The goal is the strain along [1-100] under uniaxial stress that brings the minimum direct gap of Sc2Ge2Te5 (P-3m1) to 0.676 eV, within 0.006 eV. We calculate with rVV10 in VASP. Before these calculations, we relax all crystal structures with rev-vdW-DF2. Runs exist only at the following settings: -4.5, -3, -1.5 and 0 %.

At 0 %, the first calculation yields 0.791 eV. A value that is too high at the outermost setting leaves only one direction open. The search therefore tries −1.5 % next and obtains 0.761 eV.

A straight line through the two latest runs hits the target at roughly −5.7 %. At −4.5 %, the nearest available setting, the result is 0.674 eV. This value falls within the tolerance of the target, so the search ends here after three runs.